Determination of the biaxial strain in the (0001) plane at which TiAg3 (P6_3/mmc) attains a specified in-plane stress

The aim is to find the biaxial strain in the (0001) plane at which TiAg3 (P6_3/mmc) has an in-plane stress of -1.831 GPa, to within 0.300 GPa. Calculations were performed with MACE-MPA-0 using MACE. Results exist for the settings -2, -1, +1 and +2 % only. Intermediate settings were not computed.

Starting at -2 %, the value obtained is -3.841 GPa.

As more stretching needs more tensile stress, and the value obtained so far was too low, the search continued with +1 %. The result was 1.472 GPa.

A linear estimate from the last two results places the target near -0.9 %. The closest setting, -1 %, gives -1.748 GPa.

With this result the target of -1.831 GPa is met within the tolerance, and the search ends.